The pressure is adjusted until the Fermi velocity of Sn (I4_1/amd) lies within 0.02 ×10⁵ m/s of 13.34 ×10⁵ m/s. Each run uses PBEsol as implemented in the unnamed plane-wave code. Runs could be carried out at 0, 1, 2 and 3 GPa and at no other setting.

The first run, at 0 GPa, gives 12.90 ×10⁵ m/s. The first run was made at an extreme setting. Its result was too low. This left only the settings on one side as candidates. The next choice was 2 GPa, which gave 13.21 ×10⁵ m/s.

The last two runs suggest, by a linear estimate, a setting of about 2.8 GPa. The closest available one is 3 GPa. It gives 13.35 ×10⁵ m/s. This result lies within the tolerance, so the search ends here.

For reference, the following table gathers the runs in their original order.

```json
[
  {"pressure (GPa)": 0, "mean Fermi velocity (×10⁵ m/s)": 12.90},
  {"pressure (GPa)": 2, "mean Fermi velocity (×10⁵ m/s)": 13.21},
  {"pressure (GPa)": 3, "mean Fermi velocity (×10⁵ m/s)": 13.35}
]
```